**Search among elemental crystals for a given elastic constant C12**

Target elastic constant C12: 60.73 GPa, within 10.00 GPa. Candidates: 15 elemental crystals. Calculated one by one, MEAM, LAMMPS.

Known from earlier runs: the volume per atom of each candidate. See the table.

```
candidate,volume per atom (Å³)
C (diamond),5.623
Pd (P6_3/mmc),14.718
Si (P6_3/mmc),20.089
Nb (bcc),18.008
Co (Fd-3m),11.489
Co (hcp),11.051
Mg (R-3m),23.181
Pd (Fd-3m),16.091
Al (fcc),16.542
Fe (bcc),11.742
C (P6_3/mmc),5.628
Ti (fcc),17.650
Co (fcc),11.058
Ir (fcc),14.156
Ni (hcp),10.935
```

Among elemental crystals, earlier results link a larger volume per atom to a lower elastic constant C12 in most cases. The choice follows this. First candidate: Co (fcc). Elastic constant C12: 152.33 GPa. Too high. Next comes Pd (Fd-3m), whose volume per atom is larger at 16.091 Å³. Its result is 109.80 GPa. From the last two results, a straight line points to a volume per atom of about 21.898 Å³. Ran Mg (23.181 Å³): 26.11 GPa. Linear estimate for volume per atom: 20.248 Å³. Si is closest among those left, with 20.089 Å³. Value 66.90 GPa. That matches the target of 60.73 GPa. This is the crystal we looked for.